Tuning the gap between filled and empty levels of BiBr3 (P-31m) through the share of Br replaced by Te

The aim is to find the share of Br replaced by Te at which BiBr3 (P-31m) has a gap between filled and empty levels of 2.4 eV, to within 0.1 eV. The runs use PBE0@PBE in GPAW. The geometries used here had been relaxed with PBE+D3(BJ) first. The choice is limited to 0, 5.56, 8.33 and 16.67 %. Settings in between can't be run.

We start at 8.33 % and get 2.0 eV. The value is below the target. To see which way the setting acts, we try 16.67 % and get 1.8 eV. The direction was wrong. A run on the other side, at 5.56 %, gives 2.4 eV. That is within the tolerance, so the search stops here.